At what pressure does the maximum zone-centre phonon frequency without LO shift of TiAl3 (I4/mmm) reach 350.9 cm⁻¹ within 1.0 cm⁻¹? Runs with PET-OMAD-S in UPET settle this. Calculations are available only at 0, 1.5, 3, 4.5 and 6 GPa, so the answer must be chosen from these settings.

At 0 GPa, the starting point, the result is 334.1 cm⁻¹. The opening run, at the outermost setting, returned a value that is too low. The remaining candidates all lie on one side of it, so 3 GPa follows, with a result of 351.2 cm⁻¹. The result is within the tolerance, which ends the search after two runs.